We look for the biaxial strain in the (001) plane at which the in-plane stress of SiO2 (rutile) reaches 13.9 GPa, within 2.0 GPa, and answer this with BKS calculations in LAMMPS. At present the workflow accepts just the settings -2.4, -1.2, +1.2 and +2.4 %.

We begin with a run at +1.2 %, which gives 8.2 GPa. The current value is too low, and more stretching needs more tensile stress. The next run therefore uses +2.4 % and returns 15.1 GPa. The result matches 13.9 GPa within the tolerance, and the search stops after two runs. By interpolation, the setting for exactly 13.9 GPa is about +2.19 %.